Our question concerns MgZnSe2 (Cm): for which biaxial strain in the (100) plane is its volume per atom equal to 23.880 Å³, within a tolerance of 0.040 Å³? We answer it by calculation, using VASP 6.6.1 with PBEsol. In the present case, a calculation can be run at -1.6, -0.8, 0, +0.8 and +1.6 % only.

A first calculation is made at +0.8 %. The result is 24.452 Å³. The value so far is too high. We know that stretching a crystal usually gives it more volume, so the next setting to try is -0.8 %. It gives 24.064 Å³. If we draw a straight line through the last two runs, it meets the target at roughly -1.56 %. We therefore take the nearest available setting, -1.6 %, and obtain 23.872 Å³. The result meets the target of 23.880 Å³ within the tolerance, and no further runs are needed.